## Searching among crystals that contain germanium for a given effective electron mass

This section seeks, among 9 crystals that contain germanium, a crystal whose effective electron mass equals 0.319 mₑ to within 0.020 mₑ, with each candidate calculated in turn using revPBE as implemented in SIESTA. Structural relaxation had been performed earlier with PBE, and the resulting crystal structures were used as they were.

The table below gives the band gap of the candidates, taken from earlier calculations.

| candidate | band gap (eV) |
|---|---|
| Si5Ge3 (P-43m) | 0.613 |
| MgZnGe2O6 (R3) | 2.840 |
| Li2WGeO6 (R-3) | 2.576 |
| MgGeO3 (C2/m) | 2.405 |
| MgGeO3 (C2/c) | 2.557 |
| Mg2SiGeO6 (Cm) | 3.156 |
| Si7GeC8 (P3m1) | 1.893 |
| Ge2CO6 (C222) | 3.161 |
| Sc2SiGeO7 (Cm) | 4.348 |

Among crystals that contain germanium, a larger band gap has mostly gone together with a larger effective electron mass in earlier results, which provides a guide for the search.

The search opens with MgGeO3 (C2/c), for which the effective electron mass comes to 0.357 mₑ. The result is too high, so a candidate with a smaller band gap is needed, and MgGeO3 (C2/m), at 2.405 eV, gives 0.305 mₑ. This is accordingly the crystal that the search set out to find.